This search covers 11 crystals that contain strontium. The goal is a formation energy of −1.893 eV/atom, within 0.100 eV/atom. Each candidate is calculated in turn with PBE in Quantum ESPRESSO 7.5.

Each candidate has a known volume per atom from previous calculations. The table shows these values.

\begin{tabular}{lrr}
\hline
candidate & structure & volume per atom (Å³) \\
\hline
Sr3Hg3As2P & P-6 & 26.82 \\
SrMoO3 & cubic perovskite & 12.77 \\
SrMoGeO6 & P312 & 13.74 \\
BaSr3Cl4F4 & I4mm & 21.42 \\
SrCaTi2O6 & I-42m & 11.82 \\
SrHg2Si2 & Imm2 & 23.85 \\
BaSrCu2O4 & Amm2 & 15.98 \\
Sr2MgWO6 & I4/m & 12.72 \\
CsSrAl7Ge & P4mm & 23.57 \\
SrCd2Sb2 & P-3m1 & 31.38 \\
Ba2SrSn4PbO12 & I4/mmm & 14.20 \\
\hline
\end{tabular}

Among crystals that contain strontium, a larger volume per atom usually goes with a higher formation energy. The search uses this to pick the next candidate. For Sr2MgWO6, the first candidate, the formation energy is −2.749 eV/atom. The value is too low. The next crystal, BaSrCu2O4, has a larger volume per atom of 15.98 Å³. The result is −1.663 eV/atom. From a straight line through the last two results, the volume per atom should be about 15.29 Å³. Ba2SrSn4PbO12, with 14.20 Å³, is the nearest one left. It gives −1.918 eV/atom. This matches the target of −1.893 eV/atom within the tolerance. The search ends with this crystal.